Locating a target minimum direct gap among crystals that contain boron

Which of 9 crystals that contain boron has a minimum direct gap of 2.2 eV, within 0.1 eV? The minimum direct gap is calculated with LDA in GPAW for one candidate at a time. Before these calculations, the structures were relaxed with rev-vdW-DF2. Below, each candidate is listed with its mean atomic mass, which is already known.

```
candidate    structure  mean atomic mass (u)
AlB4PN4             Cm                 15.72
B6PN5            P-62m                 13.82
B3SbN2            P31m                 30.37
AlB3As2N2         Pmm2                 29.66
BN         zinc blende                 12.41
BAs               P3m1                 42.87
AlB2N3            Fmm2                 15.10
AlGaB2N4         P-6m2                 21.79
AlB2N3        P6_3/mmc                 15.10
```

The choice of candidates rests on earlier results for crystals that contain boron: in these, a higher mean atomic mass usually comes with a smaller minimum direct gap.

The search starts with AlB4PN4, which gives 1.2 eV. To raise the value, a crystal with a lower mean atomic mass is needed. BN, with 12.41 u, gives 8.7 eV. Too high a result calls for a higher mean atomic mass. The choice falls on AlB2N3 (Fmm2), whose mean atomic mass is 15.10 u, and it gives 2.2 eV. It is thus the crystal that was looked for.